Calculations with PBE+D3(BJ) in Quantum ESPRESSO 7.5 were made, one candidate at a time, to find which of 9 crystals that contain nitrogen had a minimum direct gap of 0.8 eV within 0.1 eV. The table below lists the formation energy of each candidate, taken from earlier calculations.

| candidate | formation energy (eV/atom) |
|---|---|
| B2PN (C2/m) | -0.25 |
| SiGeN2 (P3m1) | -0.53 |
| GaN (P6_3mc) | -0.29 |
| Ca2NCl (P-3m1) | -1.69 |
| AlGaB2N4 (Pmm2) | -0.19 |
| LiH2N (P4_2/ncm) | -0.55 |
| NaAsNF (R3m) | -0.94 |
| GaB3AsN3 (Pmm2) | 0.09 |
| InAlN2 (P3m1) | -0.29 |

Earlier results for crystals that contain nitrogen showed that those with a higher formation energy mostly had a smaller minimum direct gap. This guided the choice of candidates.

The calculation for LiH2N, taken first, gave 3.5 eV. Being too high, the result pointed to a higher formation energy. GaB3AsN3 (0.09 eV/atom) was calculated next and gave 0.8 eV. GaB3AsN3 met the target of 0.8 eV with 0.8 eV, after two runs.